Which pressure brings the lattice parameter a of Ni2Si (P6_3/mmc) to 3.823 Å? We accept results within 0.003 Å. Each run is done with Quantum ESPRESSO at the PBEsol level. The list of possible settings is fixed: 0, 5, 10 and 15 GPa. Runs at other settings are not possible.

The search begins at 0 GPa, with a result of 3.869 Å.

The last result is too high. The relevant physics is that pressure usually shortens the lattice parameters. 10 GPa lies on the side this suggests. Its result is 3.823 Å.

We have our setting. 10 GPa yields 3.823 Å, within range of 3.823 Å, after two runs.